The following question is considered: which of 11 crystals of space group Cm has a band gap of 1.83 eV, within 0.06 eV? The band gap is obtained with PBE+D3(BJ) in CP2K 2026.2, one candidate after another. The geometries had been obtained in advance by relaxation with PBE. The following table gives the mean atomic mass of the candidates, which is available before any calculation is made.

```
candidate	mean atomic mass (u)
Sn5SbAs6	97.1
AlGa2N3	34.7
Al5InP6	36.3
Ga2Cd3SnO8	51.7
Ga5AsP4	54.7
MgZn2CdTe4	97.2
Al8GaInSb10	80.9
MgZn4CdO6	41.2
Al2GaInN4	36.8
AlGa3B2P6	37.0
MgZn2Cd3O6	49.0
```

Earlier results for crystals of space group Cm show that those with a higher mean atomic mass mostly have a smaller band gap. This is used to guide the choice of candidates. The search begins with MgZn4CdO6, and its band gap is found to be 0.74 eV. The value is too low. The next candidate is therefore AlGa2N3, whose mean atomic mass is lower, at 34.7 u, and for which 2.22 eV is obtained. A linear estimate from the last two results puts the target at a mean atomic mass of about 36.4 u. The closest remaining candidate is Al5InP6 (36.3 u), for which 1.85 eV is obtained. This crystal meets the target of 1.83 eV within the tolerance and is thus the one that was sought. The search required three runs.